Finding the biaxial strain in the (100) plane that gives BaCl2 (Pnma) the wanted density

Task: find the biaxial strain in the (100) plane at which the density of BaCl2 (Pnma) reaches 4.18 g/cm³, within 0.01 g/cm³. We answer this with PBEsol calculations in VASP 6.6.1. You can run the calculation at -2.25, -1.5, -0.75 and 0 %, but at no other setting.

First we calculate at -0.75 %. This gives 4.12 g/cm³.

The value so far is too low. Since stretching a crystal usually lowers its density, we move to -2.25 %. It gives 4.18 g/cm³.

This is close enough to 4.18 g/cm³. We stop after two runs.